### Matching the volume per atom of TiPd (Pmma) to a target through the biaxial strain in the (100) plane

We searched for the biaxial strain in the (100) plane that brings the volume per atom of TiPd (Pmma) to 15.730 Å³ within 0.030 Å³, using HSE06 in the unnamed plane-wave code. We can run at -1.2, 0, +1.2 and +2.4 % and at no other setting.

Starting at 0 %, we obtain 15.363 Å³.

The value so far is too low. Since stretching a crystal usually gives it more volume, the next setting is +2.4 %, which gives 15.746 Å³.

The target, 15.730 Å³, is met within tolerance, and the search ends.